### Target minimum direct gap among crystals that contain aluminium

This search looked among 10 crystals that contain aluminium for one with a minimum direct gap of 1.86 eV, within 0.09 eV, calculating one candidate after another with PBEsol in ABINIT 10.8.3. Before these calculations, the structures had been relaxed with PBE. The mean atomic mass of each candidate was already known and is listed below.

<table>
<tr><th>candidate</th><th>mean atomic mass (u)</th></tr>
<tr><td>Zn2AlCuSe4 (I-42m)</td><td>67.1</td></tr>
<tr><td>AlInO3 (R3c)</td><td>38.0</td></tr>
<tr><td>Al2In3BN6 (P31m)</td><td>41.1</td></tr>
<tr><td>Al2AsP (P3m1)</td><td>40.0</td></tr>
<tr><td>YAl3N4 (P3m1)</td><td>28.2</td></tr>
<tr><td>GaAl3N4 (P3m1)</td><td>25.8</td></tr>
<tr><td>AlGaInP3 (Cm)</td><td>50.7</td></tr>
<tr><td>Y3Al2BN6 (P3m1)</td><td>34.6</td></tr>
<tr><td>YAlO3 (cubic perovskite)</td><td>32.8</td></tr>
<tr><td>ScAl2BiO6 (R3)</td><td>40.4</td></tr>
</table>

For crystals that contain aluminium, a higher mean atomic mass had mostly gone with a smaller minimum direct gap in earlier results, and this was used to decide which candidate to try.

GaAl3N4 came first and gave a minimum direct gap of 3.14 eV. Since the value exceeded the target, Al2In3BN6, with its higher mean atomic mass of 41.1 u, was taken next, giving 0.78 eV. By a straight line through the last two points, the target lay at a mean atomic mass of about 34.1 u. Among the remaining candidates Y3Al2BN6 was nearest (34.6 u) and gave 1.89 eV. Its result matched 1.86 eV within the tolerance, which made it the crystal looked for.